### Adjusting biaxial strain in the (110) plane to reach a target density in CoCu2 (I4/mmm)

We want the biaxial strain in the (110) plane at which CoCu2 (I4/mmm) has a density of 9.218 g/cm³, with a tolerance of 0.007 g/cm³. Each run is a PBEsol calculation in GPAW. Only the following settings can be used in a run: -1, 0, +1 and +2 %.

Starting at 0 %, the calculation gives 9.265 g/cm³.
The next run uses +1 % and gives 9.219 g/cm³. This choice follows from two facts: the value so far is too high, and stretching a crystal usually lowers its density.
The value is close enough to the target of 9.218 g/cm³, so no further run is needed.